The question here concerns CaAu2SiS4 (I222): for what share of Au replaced by Ag is its onset of strong absorption equal to 2.90 eV, within 0.01 eV? I address it with r2SCAN, as implemented in VASP 6.6.1. Calculations are available only at the following settings: 0, 25, 50, 75 and 100 %.

At 0 %, the starting point, the result is 3.19 eV. I began at one end of the range of settings, and the result there was too high. All remaining candidates lie on the opposite side, so the second run uses 25 %. It gives 3.10 eV.

The straight line through the previous two results meets the target near 81 %. I chose 75 % as the closest setting and obtained 2.98 eV. That step was in the right direction but too short. The next run, further on at 100 %, gives 2.90 eV. This lies within the tolerance of the target, so I end the search here, after four runs.